We want the biaxial strain in the (001) plane that brings the Fermi velocity of FeNi2 (I4/mmm) to 3.648 ×10⁵ m/s, with a tolerance of 0.020 ×10⁵ m/s. To find it, we run calculations with PBEsol in the unnamed plane-wave code at several settings. Keep in mind that results can be obtained for 0, +0.8, +1.6 and +2.4 % only, so those are the settings we can check.

At 0 %, the first calculation gives 3.599 ×10⁵ m/s. We began at one end of the range and got a value below the target. The search can only continue in one direction now. Trying +1.6 % gives 3.740 ×10⁵ m/s. Using a linear estimate through the last two points gives about +0.56 %. The nearest setting is +0.8 %, and there the value is 3.684 ×10⁵ m/s. No setting meets the target. The neighbouring settings 0 % and +0.8 % give results on either side of 3.648 ×10⁵ m/s, yet both miss the tolerance. Of the two, +0.8 % comes closest with 3.684 ×10⁵ m/s. Drawing a straight line between them, we would expect the target at about +0.46 %.